# Locating a specified substitution energy among arsenic-doped crystals

The task is to find which of 12 arsenic-doped crystals has a substitution energy of 3.0 eV, within 0.2 eV. The substitution energy is calculated for one candidate at a time with r2SCAN in the unnamed plane-wave code. Earlier calculations provide the change in volume per atom for the candidates as follows.

```
candidate  crystal structure                      defect  change in volume (%)
Cu2S                    Cmcm  As-doped, cell of 24 atoms                   0.7
Mo3Si5Ge                Fmm2  As-doped, cell of 27 atoms                   0.9
InCdSbTe                 R3m  As-doped, cell of 28 atoms                  -1.5
CdGeP2                 I-42d  As-doped, cell of 32 atoms                   0.9
Mg3BN3              P6_3/mmc  As-doped, cell of 56 atoms                   4.0
Y2Al3SiSn                 Cm  As-doped, cell of 28 atoms                  -1.8
YN                 rock salt  As-doped, cell of 54 atoms                   2.4
Cu3PSe4                I-42m  As-doped, cell of 32 atoms                   1.2
Ge3C5                  P-43m  As-doped, cell of 64 atoms                   0.2
Ge15Sn                  P3m1  As-doped, cell of 48 atoms                   0.5
ZnAlNO                Pmc2_1  As-doped, cell of 32 atoms                   5.1
ZnS                   P6_3mc  As-doped, cell of 32 atoms                   2.1
```

The choice of candidate follows a trend from earlier results for arsenic-doped crystals: where the change in volume per atom is larger, the substitution energy is mostly higher as well.

The first run, for As-doped Ge3C5, yields a substitution energy of 2.0 eV.

The result is too low, so the next candidate has a larger change in volume per atom: As-doped Cu3PSe4, with 1.2 %. It gives 0.1 eV.

The rule of thumb fails for As-doped Cu3PSe4, whose result is further from the target. Other factors besides change in volume per atom play a part, and the search continues. To raise the result, the search moves to a larger change in volume per atom, choosing As-doped Mg3BN3 (4.0 %). Its result is 3.1 eV.

The value meets the target 3.0 eV within the tolerance, so this crystal is the result of the search.